**Finding the biaxial strain in the (001) plane that gives ZrN (rock salt) a chosen density**

The task is to find the biaxial strain in the (001) plane at which ZrN (rock salt) has a density of 7.231 g/cm³. A result within 0.040 g/cm³ counts. We use PBEsol in the unnamed code. The available settings are -3, -1.5, 0, +1.5 and +3 %. No values in between can be computed here.

The first run is at 0 %. It gives 7.410 g/cm³.

We are too high at the moment. Recall that stretching a crystal usually lowers its density. This points us to +3 %, which gives 7.061 g/cm³.

A linear estimate gives about +1.5 %. We pick +1.5 %, the closest available setting. The run gives 7.231 g/cm³.

This is within the tolerance, and the search ends. In total we made three runs.